## On the pressure required for a given lattice parameter b of W3MoSi8 (C2/m)

The aim was a lattice parameter b of 3.2117 Å for W3MoSi8 (C2/m), to within 0.0020 Å, by adjusting the pressure. The calculations used PBE in CP2K. The available settings are limited to 0, 2, 4 and 8 GPa, so the answer has to be taken from among these.

At 0 GPa, the calculation gives 3.2237 Å.

Because pressure usually shortens the lattice parameters, and the current value is too high, the appropriate next step is 4 GPa. The run there gives 3.2027 Å.

A straight line through the last two runs reaches the target at about 2.3 GPa. The nearest available setting is 2 GPa, which gave 3.2130 Å.

The result is within the tolerance, which ends the search after three runs.